Among 10 crystals that contain zinc, we looked for a formation energy of -0.98 eV/atom to within 0.03 eV/atom, calculating one candidate at a time with PBEsol in Quantum ESPRESSO 7.5. The table below gives the known mean atomic mass of each candidate.

<table>
<tr><th>candidate</th><th>mean atomic mass (u)</th></tr>
<tr><td>MgZnCd3Te5 (R3m)</td><td>106.5</td></tr>
<tr><td>Cs2MgZnF6 (Fm-3m)</td><td>46.9</td></tr>
<tr><td>Hf4ZnAu (C2/m)</td><td>162.7</td></tr>
<tr><td>Mg2ZnTe3 (I-4m2)</td><td>82.8</td></tr>
<tr><td>ZnSnAs2 (R3m)</td><td>83.5</td></tr>
<tr><td>MgZn2CdS4 (Pm)</td><td>49.5</td></tr>
<tr><td>Zn4CdAu2Pt (R-3m)</td><td>120.4</td></tr>
<tr><td>ZnCd3Te4 (Pm)</td><td>114.1</td></tr>
<tr><td>ZnHgSe2 (P-4m2)</td><td>106.0</td></tr>
<tr><td>MgZn3S4 (Pmn2_1)</td><td>43.6</td></tr>
</table>

The choice followed earlier results for crystals that contain zinc, in which a higher mean atomic mass was mostly accompanied by a higher formation energy.

We started with ZnHgSe2, which gave -0.41 eV/atom. Too high. The next candidate, ZnSnAs2, had a lower mean atomic mass of 83.5 u and came out at -0.11 eV/atom. The result of ZnSnAs2 moved away from the target despite its mean atomic mass, so the rule of thumb did not hold here. We continued. Since the result was too high, we chose MgZn3S4, with a lower mean atomic mass (43.6 u). Its result was -0.97 eV/atom. The result was within the tolerance, and the search ended with this crystal.